We looked for a crystal among 13 crystals of space group P-6m2 whose maximum zone-centre phonon frequency without LO shift is 314.1 cm⁻¹, with a tolerance of 20.0 cm⁻¹. Each candidate was calculated in turn with PBE+D3(BJ) in the unnamed plane-wave code.

The table below lists the mean nearest-neighbour distance of each candidate, taken from earlier calculations.

\begin{tabular}{lr}
\hline
candidate & mean nearest-neighbour distance (Å) \\
\hline
PtSeS & 2.505 \\
WMoO4 & 2.039 \\
VSeS & 2.396 \\
ReMo3S8 & 2.398 \\
GaTlTeSe & 2.652 \\
WMoTe4 & 2.720 \\
ReMoS4 & 2.398 \\
WMoSe4 & 2.530 \\
WMoS4 & 2.404 \\
NbMoS4 & 2.433 \\
WMo3Se8 & 2.528 \\
RuWO4 & 2.041 \\
ReW3Se8 & 2.531 \\
\hline
\end{tabular}

Earlier results for crystals of space group P-6m2 show that those with a larger mean nearest-neighbour distance mostly have a lower maximum zone-centre phonon frequency without LO shift. We used this to guide which candidate to try. First we calculated WMoTe4: 287.6 cm⁻¹. This is too low, so next we tried a crystal with a smaller mean nearest-neighbour distance: GaTlTeSe, whose mean nearest-neighbour distance is 2.652 Å. It gives 273.3 cm⁻¹. Against our rule of thumb, GaTlTeSe ends up further from the target. This shows that the mean nearest-neighbour distance is not the only thing that counts, so we continued the search. To bring the result up toward the target, we choose a smaller mean nearest-neighbour distance: ReW3Se8 with 2.531 Å, giving 304.5 cm⁻¹. This matches 314.1 cm⁻¹ within the tolerance, so the search is over.